## Identifying a crystal with a prescribed shear modulus among crystals that contain gallium

The question considered here is which of 13 crystals that contain gallium reaches a shear modulus of 52.2 GPa to within 4.0 GPa. Calculations in VASP with PBE address it, candidate by candidate. The following table lists the formation energy of the candidates, taken from earlier calculations.

```
candidate             formation energy (eV/atom)
GaSb (zinc blende)                       −0.1571
Ga6AsP5 (C2)                             −0.4059
Al4GaInSb6 (P3m1)                        −0.1441
ScGaN2 (P4/mmm)                          −0.8687
GaAlN2 (R3m)                             −0.9205
GaCd2Ni3 (P4/mmm)                        −0.1201
Ga2InN3 (Imm2)                           −0.2466
ScGaInN3 (P2_1/m)                        −0.4845
GaInCu2O4 (P-3m1)                        −1.1855
Ga3AlAs4 (P3m1)                          −0.3706
Li2AlGaO4 (C2/m)                         −2.3419
AlGaSbP (I2_12_12_1)                     −0.2689
Sc2GaInN4 (Cmmm)                         −0.8060
```

As earlier results for crystals that contain gallium show, those with a higher formation energy mostly have a lower shear modulus, and this relationship informs the order in which candidates are examined. The first candidate is Ga3AlAs4, with a shear modulus of 39.6 GPa. To raise the result, a candidate with a lower formation energy is selected, namely Ga6AsP5 (−0.4059 eV/atom). It yields 49.5 GPa. As this value is within the tolerance of the target, the search is concluded, and this crystal is the one sought.